## Selecting the biaxial strain in the (0001) plane for a given mean nearest-neighbour distance in VMnCS (P3m1)

At which biaxial strain in the (0001) plane does the mean nearest-neighbour distance of VMnCS (P3m1) come to 2.154 Å, within a tolerance of 0.002 Å? Calculations with PBEsol, carried out in GPAW, are used to answer this. Runs were possible at -1.2, 0, +1.2 and +2.4 % only, and the discussion below is confined to these settings.

At 0 %, the initial calculation yields a value of 2.141 Å.

At +1.2 %, the calculation gives 2.154 Å. This setting was selected because the preceding value was too low and because stretching a crystal usually moves its atoms apart.

With this result, the target of 2.154 Å is met within the tolerance, and the search concludes after two runs.